### Picking one of the crystals that contain niobium by its mean nearest-neighbour distance

We go through 14 crystals that contain niobium one at a time, computing the mean nearest-neighbour distance with MACE-MPA-0 in MACE 0.3.16, until one lands within 0.030 Å of 2.735 Å. The mean atomic mass is already known for every candidate:

| candidate | structure | mean atomic mass (u) |
|---|---|---|
| YbNb2O6 | P4/mmm | 50.5 |
| TaNb3C4 | Pmmm | 63.5 |
| K2TaNbO6 | Pmm2 | 44.8 |
| Nb3SiC2N2 | P-6m2 | 44.9 |
| NbW2Mo | Pm | 139.1 |
| Na2NbAuO4 | P-6m2 | 50.0 |
| Zr2Nb3C2N3 | Cm | 52.7 |
| Nb3Pt4 | I4/mmm | 151.3 |
| Ti2Nb2VN5 | R3m | 40.3 |
| NbSbO4 | Cmmm | 46.4 |
| Nb2CN | P4/mmm | 53.0 |
| Na2TaNbO6 | C2/c | 41.6 |
| Nb4C3 | R3m | 58.2 |
| Ba2NbCoO6 | P4/mmm | 52.2 |

Earlier results for crystals that contain niobium show that those with a higher mean atomic mass mostly have a larger mean nearest-neighbour distance. This guides the choice of candidates. Starting candidate Na2TaNbO6. Result: 2.064 Å. Too low. We pick NbW2Mo with a higher mean atomic mass of 139.1 u and obtain 2.760 Å. This crystal fits 2.735 Å, so the search closes after two runs.